Mean nearest-neighbour distance of CdSiAs2 (I-42d) as a function of biaxial strain in the (001) plane

To locate the biaxial strain in the (001) plane that brings the mean nearest-neighbour distance of CdSiAs2 (I-42d) to 2.496 Å (tolerance 0.002 Å), we carried out a series of PBE calculations with VASP 6.6.1. Calculations are available only at the following settings: 0, +1.5, +3 and +4.5 %.

The first setting, 0 %, gives a value of 2.465 Å. It is known that stretching a crystal usually moves its atoms apart. As the value so far was too low, the search moved to +3 %, where the result was 2.485 Å. Drawing a straight line through the two most recent runs gives an estimate of about +4.7 %. The nearest setting available is +4.5 %, which yields 2.495 Å. The tolerance is thus satisfied, and the search terminates after three runs.